**Finding a given electron affinity among films that contain aluminium**

Which of 11 films that contain aluminium comes to an electron affinity of 3.65 eV, give or take 0.07 eV? To find out, PBE+D3 calculations in CP2K 2026.2 are run for one candidate at a time. Before these calculations, each structure was relaxed with PBEsol.

The following table gives, for each candidate, the band gap obtained in earlier calculations.

| candidate | crystal structure | film | band gap (eV) |
|---|---|---|---|
| Al2AsP(11-20) | R3m | 17.7 Å | 1.0 |
| AlInCu2O4(11-20) | P-3m1 | 7.7 Å | 0.2 |
| AlGaBi2(11-20) | P3m1 | 11.2 Å | 0.5 |
| AlInAsP(11-20) | P3m1 | 8.1 Å | 1.5 |
| AlGaO3(100) | C2/m | 17.5 Å | 3.2 |
| LaAlO3(11-20) | R-3c | 10.7 Å | 3.6 |
| Al2InP3(11-20) | P3m1 | 7.9 Å | 1.4 |
| AlGaInAs3(010) | Imm2 | 8.2 Å | 1.0 |
| Al2O3(0001) | R-3c | 8.7 Å | 5.0 |
| Al2Ga3P5(11-20) | R3m | 3.9 Å | 2.0 |
| AlB2PN2(100) | Imm2 | 5.1 Å | 0.6 |

Earlier results for films that contain aluminium point to a tendency for the electron affinity to be smaller when the band gap is larger, and the search makes use of this. The calculation for AlInCu2O4(11-20), the first candidate, yields an electron affinity of 4.19 eV. To bring the result down, a crystal with a larger band gap is needed, and Al2AsP(11-20), with a band gap of 1.0 eV, gives 4.39 eV. The rule of thumb fails for Al2AsP(11-20), whose result lies further from the target than before. Evidently the band gap is not the only factor, and the search proceeds. Since the result lies above the target, the next candidate should have a larger band gap. The crystal Al2Ga3P5(11-20), with 2.0 eV, gives 3.93 eV. As the result is too high, the search moves to a larger band gap and takes AlGaO3(100) (3.2 eV), which comes out at 3.69 eV. With this the result falls inside the tolerance, which identifies the crystal that was looked for.